At which share of S replaced by Se does the lattice parameter c of HfS2 (CdI2 type) reach 6.0260 Å, within 0.0200 Å? Calculations with PBE+D3(BJ) in VASP answer this. Calculations are available only at the following settings: 0, 25, 50, 75 and 100 %.

We start at 25 % and obtain 5.8639 Å.

The value is below the target, but the direction is not yet known, so we try 75 %. This gives 6.0232 Å.

That falls within the tolerance, which ends the search. It took two runs in total.